**Screening crystals of three elements for a target band gap**

Of 9 crystals of three elements, which reaches a band gap of 5.942 eV (tolerance 0.200 eV)? Each candidate is calculated in turn with HSE06 in VASP 6.6.1. Geometries come from an earlier relaxation with PBE.

Candidates with their known mean atomic mass:

```
candidate                  mean atomic mass (u)
ZrGe2N4 (R3m)                              41.8
TiGeO3 (cubic perovskite)                  33.7
Cs2CdF4 (I4/mmm)                           64.9
ScAlBi2 (R3m)                             122.5
BaSrH4 (P4/mmm)                            38.2
GdGaO3 (R-3c)                              55.0
Hg5Te4S (R3m)                             154.5
SiGeO4 (P6_3mc)                            27.5
ZrSi2Ge3 (P3m1)                            60.9
```

Earlier results for crystals of three elements show that a higher mean atomic mass mostly goes with a smaller band gap. This guides the choice of the next candidate.

First candidate: BaSrH4, with a band gap of 1.621 eV. Since the value is below the target, SiGeO4 follows, with its lower mean atomic mass of 27.5 u. It gives 6.013 eV. This crystal meets the target within tolerance, found after two runs. End of search.